Lattice parameter a of CdSnO2 (P2_1/m) as a function of pressure

The objective is a lattice parameter a of 4.8775 Å for CdSnO2 (P2_1/m), to within 0.0080 Å, by adjusting the pressure. Each run is a PET-MAD-S 1.6+D3(BJ) calculation in UPET. Only the following settings can be evaluated: 0, 2, 4 and 8 GPa.

A first calculation at 0 GPa yields 5.0431 Å. The value so far is too high. Since pressure usually shortens the lattice parameters, the next run uses 2 GPa, which gives 4.9876 Å. Moving in the same direction, a run is made at 4 GPa, since the previous step fell short. It gives 4.9428 Å. From a straight line through the previous two points, the target should be reached at roughly 6.9 GPa. The next run, at 8 GPa, gives 4.8777 Å. This is within the tolerance of the target, and the search ends.